Finding the pressure that gives ZnCdSe2 (P3m1) the wanted density

Target for ZnCdSe2 (P3m1): a density of 5.941 g/cm³, within 0.030 g/cm³. I change the pressure and calculate each setting with r2SCAN in the unnamed code. The settings open to me are 0, 2, 4 and 6 GPa, and nothing else.

First setting tried: 0 GPa. Result: 5.422 g/cm³. So far the result is too low. I know that pressure raises the density, so the next setting to try was 2 GPa. It gave 5.605 g/cm³. Drawing a straight line through the last two points puts the target near 5.7 GPa. At 6 GPa, the nearest available, the result is 5.923 g/cm³. That matches 5.941 g/cm³ within tolerance. Done.

The table below collects the runs from this entry in the order I ran them.

| pressure (GPa) | density (g/cm³) |
|---|---|
| 0 | 5.422 |
| 2 | 5.605 |
| 6 | 5.923 |